Target: a formation energy of -1.0949 eV/atom, within 0.0200 eV/atom. Candidates: 8 crystals of space group P4_222. I calculate them one by one with r2SCAN, in VASP.

The table gives the known mean atomic mass of every candidate.

| candidate | mean atomic mass (u) |
|---|---|
| LiInO | 45.92 |
| LiAuSb | 108.56 |
| InAuO | 109.26 |
| NaLuRhSb | 105.66 |
| LiMgPdSn | 64.09 |
| NaInO | 51.27 |
| InCuO | 64.79 |
| InAgO | 79.56 |

I rely on a trend seen in earlier results for crystals of space group P4_222: a higher mean atomic mass usually means a higher formation energy. LiMgPdSn comes first. It gives -0.5301 eV/atom. Too high. Moving to a lower mean atomic mass, the next choice is LiInO (45.92 u), which yields -1.1016 eV/atom. That is the crystal sought. I needed two runs to find it.